## Finding a target electron affinity among films that contain tellurium

The task: find, among 10 films that contain tellurium, one with an electron affinity of 4.32 eV, to within 0.03 eV. Each candidate is calculated separately with LDA in VASP. The crystal structures were relaxed beforehand with r2SCAN. Earlier calculations give the band gap of each candidate:

```
candidate,crystal structure,film,band gap (eV)
SnPbTe2(110),P4/mmm,12.7 Å,0.7
Ge2Sb2Te5(010),Cm,12.0 Å,0.5
Sc2GeTe4(100),I-4m2,8.7 Å,0.5
Cd5Te4Se(100),I-4m2,9.1 Å,1.2
ReMoTe2S2(110),Imm2,10.0 Å,0.2
Sn3TeSe2(100),Immm,4.4 Å,0.7
MgZn2Te3(100),Imm2,10.9 Å,1.8
Cd3Te2Se(010),Imm2,20.2 Å,0.7
CdTe(11-20),wurtzite,9.2 Å,1.5
Rb2TeCl6(111),Fm-3m,18.3 Å,2.5
```

We use a trend from earlier results. In films that contain tellurium, the electron affinity is mostly smaller when the band gap is larger.

We start with SnPbTe2(110). The result is 3.86 eV.

This is too low. So the next crystal should have a smaller band gap. We take ReMoTe2S2(110), with band gap 0.2 eV. It gives 4.65 eV.

Above the target. Next candidate: Ge2Sb2Te5(010), with a larger band gap of 0.5 eV. Result: 4.31 eV.

So the search ends with this crystal, close enough to 4.32 eV.